The aim is to find the pressure at which Pd (fcc) reaches a volume per atom of 14.12 Å³, to within 0.01 Å³. We use LDA calculations, run in the unnamed plane-wave code. We can only run the calculation at -2, -1, 0, 0.9, 2.1, 15 and 30 GPa.

The starting point is 15 GPa, with a result of 13.37 Å³. The value so far is too low. Since pressure lowers the volume per atom, the next setting to try is 0.9 GPa, which gave 14.10 Å³.

The last step helped but did not go far enough, so we move on to -1 GPa. The result there is 14.22 Å³. Since the target falls between the runs at -1 GPa and 0.9 GPa, the next run is at 0 GPa, in between. That gives 14.15 Å³. The target of 14.12 Å³ lies between the results for 0 GPa and 0.9 GPa, which are neighbouring settings, but neither is within the tolerance. The closer one is 0.9 GPa, with 14.10 Å³. A straight line between the two results reaches the target at about 0.54 GPa.